On the pressure needed for a given density in ZnTe (zinc blende)

For ZnTe (zinc blende), the aim is a density of 5.69 g/cm³, within 0.01 g/cm³, and the pressure needed for it is sought through calculations with PBEsol in CP2K 2026.2. Runs could be performed at 0, 0.5, 1, 1.5 and 2 GPa and at no other settings.

A first calculation at 0 GPa gives 5.63 g/cm³. The value so far was too low. Since pressure raises the density, the next run moved to 0.5 GPa, which gave 5.69 g/cm³. That result is within the tolerance, and no further runs were needed.